At which biaxial strain in the (001) plane does the mean nearest-neighbour distance of Fe3Co2 (I4/mmm) come to 2.4348 Å, within 0.0009 Å? We answer this with PBEsol calculations in VASP 6.6.1. Calculations are only available at the following settings: 0, +0.75, +1.5 and +2.25 %.

To begin with, we calculate at 0 % and get 2.4227 Å. With the value too low at this point, the physics helps: stretching a crystal usually moves its atoms apart. Following that, the next setting is +1.5 %, which gave 2.4349 Å.

The run at +1.5 % gives 2.4349 Å, which meets the target. The search took two runs. To hit 2.4348 Å exactly, interpolation between the runs points to about +1.488 %.